**Search over biaxial strain in the (100) plane for a target volume per atom of CdCu2SiTe4 (I-42m)**

The aim is a volume per atom of 26.743 Å³ for CdCu2SiTe4 (I-42m), within 0.050 Å³, and the biaxial strain in the (100) plane needed for it is determined by calculation (LDA, SIESTA). The runs are limited to -4.5, -3, -1.5 and 0 %, and no other settings can be calculated.

A first run was made at 0 %, giving 27.078 Å³. It is known that stretching a crystal usually gives it more volume. As the current value is too high, -3 % is chosen for the next run, and a value of 26.445 Å³ is obtained. The linear estimate based on the last two runs is about -1.6 %. Since -1.5 % is the nearest available setting, it was chosen, giving 26.757 Å³. As the target is reached within the tolerance, the search is stopped. Three runs were made in all.

A summary of all runs is given below, arranged in the order of their execution.

| strain (%) | volume per atom (Å³) |
|---|---|
| 0 | 27.078 |
| -3 | 26.445 |
| -1.5 | 26.757 |